For AlN (wurtzite), we search for the biaxial strain in the (10-10) plane that yields a volume per atom of 10.54 Å³ within 0.02 Å³, running PBE calculations in Quantum ESPRESSO 7.5. Runs are available at -2.4, -1.6, -0.8 and 0 % and at no other settings.

We begin at 0 % and obtain 10.67 Å³.

The value so far is too high. Since stretching a crystal usually gives it more volume, the search moves to -1.6 %, which gives 10.44 Å³.

From the last two runs, a linear estimate gives about -0.90 %. The nearest setting we can use is -0.8 %, which yields 10.55 Å³.

The value now falls within the tolerance, which ends the search after three runs.